Screening crystals that contain nitrogen by band gap

Which of these 14 crystals that contain nitrogen has a band gap of 2.7 eV, give or take 0.2 eV? We work through them one by one with MS2 runs in GPAW. Before these calculations, all structures had been relaxed with PBEsol.

We already have the mean atomic mass for all candidates, listed here:

\begin{tabular}{lrr}
\hline
candidate & structure & mean atomic mass (u) \\
\hline
Ga5As3N2 & C2 & 60.14 \\
ScAlN2 & P3m1 & 24.99 \\
Ta3CN2 & Amm2 & 97.15 \\
GaAlN2 & P-4m2 & 31.18 \\
AlN & wurtzite & 20.49 \\
CrNF & Cmmm & 28.33 \\
ScAlN2 & R-3m & 24.99 \\
LiMgN & half-Heusler & 15.08 \\
ScGaN2 & R-3m & 35.67 \\
Ga3AlN4 & P-43m & 36.52 \\
GaInN2 & P-4m2 & 53.14 \\
HfCrN2 & P4/mmm & 64.62 \\
LiHgN & half-Heusler & 73.85 \\
Si2N2O & Cmc2\_1 & 20.04 \\
\hline
\end{tabular}

In earlier results for crystals that contain nitrogen, those with a higher mean atomic mass mostly showed a smaller band gap. So we lean on the mean atomic mass when choosing.

1. First candidate: GaAlN2, with a band gap of 3.1 eV.
2. Too high, so we chose Ga3AlN4, with a higher mean atomic mass of 36.52 u. It gives 2.5 eV.

This is the crystal we were looking for, found after two runs.